# Tuning the density of GaIn3S6 (R3) through the share of S replaced by Se

Our aim is a density of 5.020 g/cm³ for GaIn3S6 (R3), within 0.060 g/cm³, by choosing the share of S replaced by Se. We find the right setting through PBE calculations done with VASP 6.6.1. Calculations can be run only at the settings 0, 33.3, 50, 83.3 and 100 %.

The first run, at 50 %, gives 5.210 g/cm³.

The result exceeds the target, and we do not yet know which way to go. So we try 33.3 %, where the value is 5.031 g/cm³.

With this, the target of 5.020 g/cm³ is met within the tolerance, and we stop.